Matching a wanted ionisation energy within a set of films that contain arsenic

The question was which of 14 films that contain arsenic had an ionisation energy of 4.999 eV, within 0.080 eV. The ionisation energy was calculated with PBEsol in GPAW, one candidate at a time. Previous calculations supplied the mean nearest-neighbour distance of all candidates, which are set out in the following table.

| candidate | crystal structure | film | mean nearest-neighbour distance (Å) |
|---|---|---|---|
| Al3As2P(010) | Imm2 | 11.9 Å | 2.3936 |
| AlGa2Sb2As(11-20) | P3m1 | 6.4 Å | 2.5541 |
| In6SbAs5(010) | Cm | 13.1 Å | 2.6362 |
| Ga2InSbAs2(100) | Imm2 | 4.2 Å | 2.4892 |
| GaAs(001) | Pa-3 | 6.9 Å | 2.4369 |
| Al3AsPN(11-20) | P3m1 | 7.3 Å | 2.1129 |
| Ga2In2SbAs3(010) | Cm | 10.6 Å | 2.5281 |
| Mg2AsI(11-20) | R3m | 11.0 Å | 2.5872 |
| Al3AsP2(11-20) | P3m1 | 9.8 Å | 2.3623 |
| Al4GaAs5(010) | Cm | 4.0 Å | 2.4025 |
| BaSrZnAs2(11-20) | P3m1 | 4.4 Å | 2.7187 |
| AlGa2As2P(11-20) | P3m1 | 8.0 Å | 2.3980 |
| Ga3Sb2As(100) | Imm2 | 8.4 Å | 2.5177 |
| BaCdAsF(100) | P4/nmm | 8.8 Å | 2.6016 |

The selection was guided by earlier results for films that contain arsenic, in which the ionisation energy was mostly lower where the mean nearest-neighbour distance was larger. The first candidate was Al3AsP2(11-20), whose ionisation energy came out at 5.566 eV. The result exceeded the target, and a candidate with a larger mean nearest-neighbour distance was chosen, Ga3Sb2As(100) at 2.5177 Å. This gave 4.705 eV. A linear estimate from the last two results placed the target near a mean nearest-neighbour distance of 2.4646 Å. The closest remaining candidate was Ga2InSbAs2(100), with 2.4892 Å, which gave 5.051 eV. This result met the target of 4.999 eV within the tolerance, so the crystal sought had been identified after three runs.